The maximum atomic spin moment of Cr2HF (P-4m2) is to be brought to 1.748 μB, within 0.030 μB, by adjusting the pressure. Each setting is calculated with PBE using FLEUR MaX-R8.1. Calculations are available only at the following settings: 0, 1.5, 3 and 6 GPa.

The search begins at 0 GPa, which gives 2.420 μB. The first run was made at a setting at one end of the range, and its value was too high, so only settings on one side remain. The next run therefore uses 3 GPa, which gives 1.812 μB. Continuing in the same direction, the next run is made at 6 GPa, and gives 1.749 μB. The result agrees with the target of 1.748 μB within the tolerance, so the search stops here.